We search for the biaxial strain in the (0001) plane that brings the phonon-limited electron mobility at 300 K normal to the strained plane of GaBPN (P3m1) to 1553.77 cm²/(V s) within 30.00 cm²/(V s), using PBEsol in Quantum ESPRESSO 7.5. Mobilities combine HSE06 bands (VASP) with GGA electron–phonon couplings (Quantum ESPRESSO). The setup permits calculations at -3, -1.5, 0, +1.5 and +3 % and at no other settings.

The first run, at 0 %, gives 1283.31 cm²/(V s).

The value falls short of the target. A single run gives no direction, so we try +3 % next and get 1011.68 cm²/(V s).

From the last two runs, a linear estimate gives about -3.0 %. The closest setting is -3 %, and it gives 1550.46 cm²/(V s).

The result lies within the tolerance, which ends the search after three runs.

All runs described so far appear in the table below in the order they were made.

| strain (%) | phonon-limited electron mobility at 300 K normal to the strained plane (cm²/(V s)) |
|---|---|
| 0 | 1283.31 |
| 3 | 1011.68 |
| -3 | 1550.46 |